This search runs through 10 crystals that contain oxygen, one MACE-MPA-0 calculation in MACE 0.3.16 at a time, until a longitudinal speed of sound of 4.78 km/s, within 0.10 km/s, turns up. Earlier work has calculated the volume per atom for all candidates. The table lists them.

```json
[
  {"candidate": "HfGeO4", "structure": "P2_1/c", "volume per atom (Å³)": 11.1},
  {"candidate": "ScAlGa2O6", "structure": "P-6m2", "volume per atom (Å³)": 10.9},
  {"candidate": "Ba2SrZr3O9", "structure": "P-3m1", "volume per atom (Å³)": 15.2},
  {"candidate": "Hf3Sn3O2", "structure": "P-62m", "volume per atom (Å³)": 20.1},
  {"candidate": "CeAsO", "structure": "P4/nmm", "volume per atom (Å³)": 17.7},
  {"candidate": "Be3CdO4", "structure": "I-42m", "volume per atom (Å³)": 9.0},
  {"candidate": "AlCo4SiO8", "structure": "F-43m", "volume per atom (Å³)": 10.1},
  {"candidate": "CaMgSn2O6", "structure": "R3", "volume per atom (Å³)": 12.7},
  {"candidate": "Hf3GeO8", "structure": "P2/m", "volume per atom (Å³)": 12.0},
  {"candidate": "SrCaNb2O6", "structure": "Fm-3m", "volume per atom (Å³)": 13.4}
]
```

For crystals that contain oxygen, earlier results link the two properties in opposite directions: where the volume per atom is larger, the longitudinal speed of sound is mostly lower. That pattern steers the search.

First up is HfGeO4, yielding 6.35 km/s. That is too high, so we pick a crystal with a larger volume per atom: Ba2SrZr3O9, with 15.2 Å³. It gives 6.82 km/s. Here the rule of thumb fails: Ba2SrZr3O9 lands further from the target, and the volume per atom proves only a rough guide. The search continues. Since the value lies above the target, we choose Hf3Sn3O2 for its larger volume per atom, 20.1 Å³. Its result is 4.26 km/s. That is too low, so we pick a crystal with a smaller volume per atom: CeAsO, with 17.7 Å³. It gives 4.83 km/s. This crystal fits the target, and the search finishes after four runs.